**Finding the share of Cs replaced by Rb that gives CsPbBr3 (Pnma) a chosen density**

The aim is a density of 5.004 g/cm³ for CsPbBr3 (Pnma), within 0.005 g/cm³, and the setting to vary is the share of Cs replaced by Rb. Each run is an r2SCAN calculation in the unnamed code. I can only run the calculation at 0, 25, 50, 75 and 100 %, so I will restrict the search to these settings.

Starting at 75 %, I find 4.929 g/cm³. This falls short of the target. To see which way the value moves, I add a run at 100 % and get 4.904 g/cm³. If the value changed linearly, the target would be reached at about 0 %. The closest available setting is 0 %. It gives 5.003 g/cm³. This is close enough to the target of 5.004 g/cm³, and the search ends after three runs.